The task is to pick out, from 9 crystals that contain iron, one with a formation energy of -0.905 eV/atom within 0.050 eV/atom. The candidates are calculated singly with PBE in Quantum ESPRESSO.

The table gives the known mean atomic mass of each candidate.

| candidate | structure | mean atomic mass (u) |
|---|---|---|
| CdFe4GeO8 | F-43m | 38.3 |
| MnFeNi9Pt | P3m1 | 69.5 |
| YFeAsS | P4/nmm | 62.9 |
| FePdAs | P-62m | 79.1 |
| LiFe3Co3Si2Ge2 | R3m | 50.2 |
| FeNi2TeO6 | R3 | 39.7 |
| GaInFe2O6 | P-3m1 | 39.2 |
| Li2NbFe3O8 | R-3m | 28.7 |
| FeCo | Cmmm | 57.4 |

Previous calculations on crystals that contain iron show a pattern: where the mean atomic mass is higher, the formation energy is mostly higher as well. This steers our choice. First up is MnFeNi9Pt, with a formation energy of -0.084 eV/atom. Too high. Going to a lower mean atomic mass, we tried LiFe3Co3Si2Ge2 (50.2 u) and got -0.263 eV/atom. That is too high, so we moved to a crystal with a lower mean atomic mass: CdFe4GeO8, at 38.3 u. It gives -1.192 eV/atom. A straight line through the last two results puts the target at a mean atomic mass of about 42.0 u. Of the candidates left, FeNi2TeO6 comes closest, with 39.7 u, and it gives -0.864 eV/atom. This crystal meets the target of -0.905 eV/atom, which completes the search.